## Screening crystals of space group P2_1/m for a target minimum direct gap

Which of 8 crystals of space group P2_1/m reaches a minimum direct gap of 1.49 eV, within 0.02 eV? PBE calculations in GPAW test one candidate at a time. Before these calculations, the crystal structures had been relaxed with PBE+D3(BJ). The mean atomic mass of each candidate is already known:

| candidate | mean atomic mass (u) |
|---|---|
| BiSbSe2Cl2 | 93.26 |
| ZnSnO2 | 54.02 |
| TiS3 | 36.01 |
| BiSbSe2Br2 | 108.08 |
| CdSnO2 | 65.78 |
| BiSbSe2I2 | 123.75 |
| ZrS3 | 46.85 |
| HfS3 | 68.67 |

Among crystals of space group P2_1/m, those whose mean atomic mass is higher have mostly shown a larger minimum direct gap in earlier results. The search uses this as a guide.

The search starts with ZnSnO2, which gives 1.40 eV. To go up, the next choice is HfS3, whose mean atomic mass of 68.67 u is higher. It gives 1.14 eV. The result for HfS3 moved away from the target, against the rule of thumb, so mean atomic mass is not all that counts. The search goes on. Since the result falls short of the target, the next candidate is chosen with a higher mean atomic mass. This is BiSbSe2Cl2, with a mean atomic mass of 93.26 u, and its calculation yields 1.49 eV. This crystal fits the target, so the search stops here.